We want the pressure at which SrZr3O6 (R32) has a lattice parameter a of 5.814 Å. A deviation of up to 0.005 Å is acceptable. The calculations use PBEsol in Quantum ESPRESSO. Only the settings 0, 5, 10 and 15 GPa are open to us.

At 0 GPa, the first run yields 5.917 Å. At this point the value is too high. A known fact helps here: pressure usually shortens the lattice parameters. It points the search toward 10 GPa. The value for 10 GPa is 5.846 Å. By a linear estimate, the target lies at about 14.5 GPa. The nearest setting available is 15 GPa, which yields 5.816 Å. The result is close enough to 5.814 Å. The search is complete after three runs.